Suppose we need a crystal with a maximum zone-centre phonon frequency without LO shift of 100.3 cm⁻¹, within 20.0 cm⁻¹, from a set of 15 crystals that contain indium. Calculations with MACE-MPA-0 in MACE 0.3.16 are done for one candidate after another.

We begin from the bulk modulus of each candidate, known from earlier calculations and shown in the table below.

\begin{tabular}{lr}
\hline
candidate & bulk modulus (GPa) \\
\hline
Ga2In3AsN4 (R3m) & 96.6 \\
GaIn5SbAs5 (Cm) & 49.9 \\
InCu2BiO4 (P2/m) & 95.6 \\
InNi2AuSb (P3m1) & 105.8 \\
ScAl2InO6 (P2\_1/c) & 126.8 \\
ScIn2N3 (P-3m1) & 162.7 \\
Ba2TaInO6 (P4/mmm) & 135.7 \\
YIn2N3 (Immm) & 152.8 \\
Lu2In3N5 (Immm) & 170.1 \\
Al3InS6 (Cm) & 71.1 \\
MgIn2SbP (P6\_3mc) & 44.2 \\
GaIn2As2P (P3m1) & 58.1 \\
AlIn4N5 (R-3m) & 187.3 \\
GaIn3Sb4 (Cm) & 42.0 \\
GaIn10Sn (C2) & 33.8 \\
\hline
\end{tabular}

The choice is guided by a trend seen in earlier results for crystals that contain indium: a higher bulk modulus mostly comes with a higher maximum zone-centre phonon frequency without LO shift.

The search opens with AlIn4N5, whose maximum zone-centre phonon frequency without LO shift is 584.0 cm⁻¹. This is too high, so we turn to a crystal with a lower bulk modulus: Al3InS6, with 71.1 GPa. It gives 450.4 cm⁻¹. The result is too high. Following the rule of thumb, we pick GaIn10Sn, which has a lower bulk modulus of 33.8 GPa, and obtain 108.4 cm⁻¹. That settles the search: this crystal is the one that was looked for.